It is to be found which of 15 crystals that contain indium reaches a band gap of 1.53 eV to within 0.10 eV. For this, HSE06 calculations in VASP are run on one candidate at a time.

For each candidate, the mean nearest-neighbour distance has been determined in earlier calculations. These values are collected in the table below.

| candidate | mean nearest-neighbour distance (Å) |
|---|---|
| InBiO3 (Cm) | 2.09 |
| ScInN2 (P4/nmm) | 2.24 |
| Al5InAs6 (P3m1) | 2.47 |
| MgGaInTe4 (I-4) | 2.69 |
| In2SeS4 (I4/m) | 2.50 |
| MgIn2O4 (spinel) | 2.07 |
| GaInAs2 (P4/mmm) | 2.76 |
| CaMgInAgSe4 (I-4) | 2.63 |
| InTlAg2S4 (I-4) | 2.51 |
| GaInTe2 (I4/mcm) | 2.84 |
| In2BiAs (P-4m2) | 2.74 |
| ZnInCdCuS4 (I-4) | 2.39 |
| InCdPS (R3m) | 2.54 |
| GaIn3As4 (Pm-3m) | 2.80 |
| InAlN2 (P3m1) | 1.95 |

The selection is guided by a trend seen in earlier results for crystals that contain indium: where the mean nearest-neighbour distance is larger, the band gap is mostly smaller.

A first calculation was made for Al5InAs6, giving 1.81 eV.

That is too high, so the next candidate should have a larger mean nearest-neighbour distance: InCdPS, with a mean nearest-neighbour distance of 2.54 Å. It gives 1.60 eV.

With this result, the crystal sought is identified, and the search is stopped.